### Target mean nearest-neighbour distance of HfMoN2 (P-6m2): scan over thickness of a film with (11-20) faces

The mean nearest-neighbour distance of HfMoN2 (P-6m2) was to be brought to 2.0945 Å, within 0.0020 Å, by choice of the thickness of a film with (11-20) faces. The runs used PBEsol in VASP 6.6.1. Only the settings 4.5, 6, 7.4 and 8.9 Å were available for the runs.

At 7.4 Å, the first run gave 2.0913 Å.

The value was too low. With only one run, the direction was unknown, so a second run followed at 8.9 Å, giving 2.0954 Å. The value lay within the tolerance, which ended the search.